We search for the biaxial strain in the (001) plane that brings the in-plane stress of Cd2SeSO8 (Amm2) to -2.1 GPa, within 0.2 GPa, using PBE calculations in VASP 6.6.1. Only the settings -1.6, -0.8, +0.8 and +1.6 % are accessible to the calculations.

The run at +1.6 % comes first and gives 1.7 GPa.
Because more stretching needs more tensile stress, a value that is too high points to the next setting, -0.8 %. It gives -1.0 GPa.
A straight line through the two latest results meets the target near -1.78 %, so -1.6 % is run next. It gives -2.0 GPa.
With the target of -2.1 GPa met within tolerance, no further run is needed. The search took three runs.

The runs described above are collected below in the order performed.

```
strain (%)  in-plane stress (GPa)
1.6                           1.7
-0.8                         -1.0
-1.6                         -2.0
```